Finding the pressure at which CdPbSe2 (R3m) reaches a target lattice parameter a

This search varies the pressure for CdPbSe2 (R3m) until its lattice parameter a comes within 0.01 Å of 4.17 Å. Each run uses PET-MAD-S 1.6 in UPET. Runs are possible only at 0, 1, 2 and 4 GPa.

Starting at 0 GPa, the calculation returns 4.34 Å.

With the value too high, the search turns to 1 GPa, because pressure usually shortens the lattice parameters. The run gives 4.30 Å.

A straight line through the last two results puts the target at roughly 4.2 GPa. At 4 GPa, the nearest setting available, the value is 4.17 Å.

This meets the target of 4.17 Å within the tolerance, and the search stops.